We look for a crystal among 14 crystals that contain tin whose bulk modulus is 49.54 GPa, to within 7.00 GPa. Each candidate is calculated in turn, using MACE-MPA-0+D3(BJ) in MACE. The table below gives the mean nearest-neighbour distance of each candidate, taken from earlier calculations.

```
candidate   structure  mean nearest-neighbour distance (Å)
Hf2Sn2Se7S         Cm                                2.655
Sr2HfSnO6        P4/m                                2.177
HfSiGeSnO8         Pm                                1.909
Ti2Sn3S10        C2/m                                2.487
Sn3Se2S4         P3m1                                2.610
ZnSnSe2           R3m                                2.550
Sn5SeS9          P3m1                                2.585
La2CdSnO6      P2_1/c                                2.157
SiGeSn2O8        P2_1                                1.878
HfSi2SnO8          P2                                1.824
BaSn2PbO6        Pmm2                                2.192
Sn4Se5S3           Cm                                2.639
CdSn5O6            Cm                                2.206
SiGe2SnO8          Pm                                1.871
```

The choice of candidates follows a trend seen in earlier results for crystals that contain tin. In these, a larger mean nearest-neighbour distance usually comes with a lower bulk modulus. The calculation for La2CdSnO6 comes first. It yields 130.11 GPa. The value is above the target. The next candidate needs a larger mean nearest-neighbour distance. Ti2Sn3S10 has 2.487 Å and gives 47.63 GPa. This matches the target of 49.54 GPa within the tolerance. It is the crystal that was sought.